Which of these 16 films that contain molybdenum reaches a density of states near the Fermi level of 0.331 states/eV per atom within 0.040 states/eV per atom? Running them in turn with PBE in Quantum ESPRESSO.

Each candidate already has a calculated mean nearest-neighbour distance. The values are below.

| candidate | crystal structure | film | mean nearest-neighbour distance (Å) |
|---|---|---|---|
| WMo4(100) | C2/m | 12.9 Å | 2.637 |
| MoSi(001) | P2_13 | 9.8 Å | 2.501 |
| Ta2WMo3(100) | – | 10 Å, W at the surface | 2.671 |
| FeMo2(001) | – | 13 Å, Mo at the surface | 2.585 |
| TiMoN2(11-20) | P-6m2 | 7.2 Å | 2.071 |
| NbW2Mo(010) | Imm2 | 4.5 Å | 2.644 |
| TaWMo(11-20) | P3m1 | 11.3 Å | 2.707 |
| RuMoN2(100) | Pnnm | 7.4 Å | 2.005 |
| MnMo(100) | Cmmm | 6.2 Å | 2.540 |
| HfMo(010) | Cmmm | 7.4 Å | 2.758 |
| Rh2Mo(11-20) | – | 8 Å, Mo at the surface | 2.599 |
| Nb2MoCN2(11-20) | P-6m2 | 8.9 Å | 2.126 |
| MoO2(001) | P4_2/mnm | 6.4 Å | 1.872 |
| Mo6C5(110) | C2/m | 8.9 Å | 2.012 |
| Mo2C(001) | Pbcn | 10.4 Å | 2.083 |
| Ti3MoN2(010) | Imm2 | 4.2 Å | 2.017 |

Earlier results on films that contain molybdenum: mean nearest-neighbour distance and density of states near the Fermi level mostly rise together. A larger mean nearest-neighbour distance usually means a higher density of states near the Fermi level. This guides which candidate to try. MoSi(001) first. Result: 0.723 states/eV per atom. Too high. Next comes Mo2C(001), whose mean nearest-neighbour distance is smaller at 2.083 Å. Its result is 0.745 states/eV per atom. Mo2C(001) does not follow the rule. Other factors besides mean nearest-neighbour distance matter. Going on. Over target, so smaller mean nearest-neighbour distance next. Candidate MoO2(001), mean nearest-neighbour distance 1.872 Å. Result: 0.315 states/eV per atom. So this crystal meets the target of 0.331 states/eV per atom. Search finished after three runs.